For HgTe (zinc blende), we vary the thickness of a film with (110) faces and calculate the band gap with PBEsol in Quantum ESPRESSO until it meets 0.313 eV, within 0.050 eV. The crystal structures come from a prior relaxation with PBE. The available runs cover 4.7, 7.1, 9.4 and 11.8 Å and no other settings.

The search begins at 4.7 Å, with a result of 1.240 eV. Because the first run already sits at an extreme setting and its value is too high, the search can only move in one direction. The next run takes 7.1 Å and yields 0.680 eV. Since the last step did not go far enough, the next run lies beyond it, at 9.4 Å, and gives 0.573 eV. The result moves toward the target but falls short, so we continue to 11.8 Å and obtain 0.315 eV. With the result inside the tolerance around the target of 0.313 eV, the search finishes after four runs.